We look for the biaxial strain in the (001) plane at which CoCu3Pt3 (Imm2) has a mean nearest-neighbour distance of 2.494 Å, within 0.001 Å, and run PBEsol calculations in VASP 6.6.1 to find it. We pick the answer from 0, +0.75, +1.5 and +2.25 %, because those are the only settings we can run.

Starting at 0 %, we obtain 2.500 Å. We begin at the edge of the range and get a value that is too high. This leaves one direction open, so we continue with +0.75 % and obtain 2.494 Å. This lies within the tolerance, so the search stops here after two runs.